**Volume per atom of TiAl4W (Amm2) versus strain along [001] under uniaxial stress: search for a target value**

The volume per atom of TiAl4W (Amm2) should reach 15.14 Å³, within 0.01 Å³. The strain along [001] under uniaxial stress needed for this is found by PBEsol calculations in VASP 6.6.1. The available settings are limited to -1, 0, +1 and +2 %.

At 0 %, the first run yields 15.18 Å³.

Because stretching a crystal usually gives it more volume, a value that is too high points to the next setting, -1 %. It gives 15.14 Å³. This lies within the tolerance, and the search is complete.